Searching crystals that contain tantalum for a target band gap

Which of 15 crystals that contain tantalum has a band gap of 0.534 eV, within 0.100 eV? Band gap is calculated one candidate at a time with G0W0@PBE in VASP 6.6.1. Before these runs, each structure was relaxed with PBEsol. Mean atomic mass is known for all candidates and listed here:

```json
[
  {"candidate": "Li2TaSbO6", "structure": "R3", "mean atomic mass (u)": 41.3},
  {"candidate": "Ta2O5", "structure": "Cmmm", "mean atomic mass (u)": 63.1},
  {"candidate": "Ta2CuAgO6", "structure": "R32", "mean atomic mass (u)": 62.9},
  {"candidate": "YTaO4", "structure": "Cmmm", "mean atomic mass (u)": 55.6},
  {"candidate": "LaTaO4", "structure": "P-4m2", "mean atomic mass (u)": 64.0},
  {"candidate": "TaCu3S4", "structure": "P-43m", "mean atomic mass (u)": 62.5},
  {"candidate": "K2TaNbO6", "structure": "Pmm2", "mean atomic mass (u)": 44.8},
  {"candidate": "KTa2AgO6", "structure": "R32", "mean atomic mass (u)": 60.5},
  {"candidate": "TaAlO4", "structure": "Cmmm", "mean atomic mass (u)": 45.3},
  {"candidate": "ScTaO4", "structure": "Pc", "mean atomic mass (u)": 48.3},
  {"candidate": "TaFeSb", "structure": "half-Heusler", "mean atomic mass (u)": 119.5},
  {"candidate": "K2TaNbO6", "structure": "P4mm", "mean atomic mass (u)": 44.8},
  {"candidate": "NaLiTa2O6", "structure": "R3", "mean atomic mass (u)": 48.8},
  {"candidate": "Ba2ScTaO6", "structure": "P4/mmm", "mean atomic mass (u)": 59.7},
  {"candidate": "TaAlPb2O6", "structure": "P4/mmm", "mean atomic mass (u)": 71.8}
]
```

Among crystals that contain tantalum, a higher mean atomic mass has mostly gone with a smaller band gap in earlier results. The choice follows this.

The first candidate, KTa2AgO6, gives 3.411 eV.

To bring the result down, TaFeSb was tried, having a higher mean atomic mass of 119.5 u. It gives 0.579 eV.

That meets the target. The search ends with this crystal after two runs.